To find a minimum direct gap of 2.4 eV within 0.1 eV among 9 crystals that contain tin, we calculated the candidates one at a time with BLYP in VASP. These calculations start from structures that were relaxed with r2SCAN beforehand.

The candidates and their known values of mean atomic mass are listed below.

```
candidate,mean atomic mass (u)
Mg2SnO4 (Imma),33.0
Hf4SiGeSn2O16 (P-4m2),54.5
Si3Sn (Pmn2_1),50.7
Ca2SnO4 (Imma),37.6
SnPb4Te3S2 (R-3m),139.4
Zn2SnO4 (Imma),44.8
Sn3N4 (P6_3/m),58.9
Si3Sn (C2/m),50.7
Cd2SnO4 (Imma),58.2
```

Among crystals that contain tin, a higher mean atomic mass has mostly gone with a smaller minimum direct gap in earlier results, and the search uses that as a guide.

The first candidate is Hf4SiGeSn2O16, with a minimum direct gap of 3.4 eV. Too high. We move to a higher mean atomic mass and try Sn3N4 (58.9 u), which gives 0.2 eV. The result is below the target, so the next candidate should have a lower mean atomic mass. Cd2SnO4, with 58.2 u, comes out at 0.5 eV. We stopped here without finding a suitable crystal. Judging by the data collected and the rule that guided the choices, a mean atomic mass from 54.5 u to 58.2 u is what's needed. None of the candidates not yet computed sits in that window. The best we got was 3.4 eV, for Hf4SiGeSn2O16.